## Memo: biaxial strain in the (0001) plane needed to reach a target volume per atom for SrSb2O6 (P-31m)

To find the biaxial strain in the (0001) plane that brings the volume per atom of SrSb2O6 (P-31m) to 14.7 Å³ (within 0.1 Å³), a series of CHGNet 0.3.0 calculations was run in the chgnet package. Only the following settings can be checked: -1.5, 0, +1.5 and +3 %.

At +3 %, the starting point, the result is 15.3 Å³. At this stage the value is too high. Given that stretching a crystal usually gives it more volume, +1.5 % is the setting to try. It returns 15.1 Å³. The next setting comes from a straight line through the last two runs, which hits the target at roughly -1.5 %. Nearest available is -1.5 %, with 14.7 Å³. Since this is within tolerance, the search ends after three runs.